The aim is the strain along [010] under uniaxial stress at which IrWO5 (Amm2) has a volume per atom of 13.03 Å³ (tolerance 0.02 Å³). Runs were done with PBEsol in the unnamed plane-wave code. Only -2, -1, 0, +1 and +2 % can be run, and nothing in between.

Starting at 0 % gives 12.93 Å³. The value so far is too low. Since stretching a crystal usually gives it more volume, the next setting to try is +1 %, which gives 13.02 Å³. The target was 13.03 Å³, and this result is within the tolerance, which ends the search.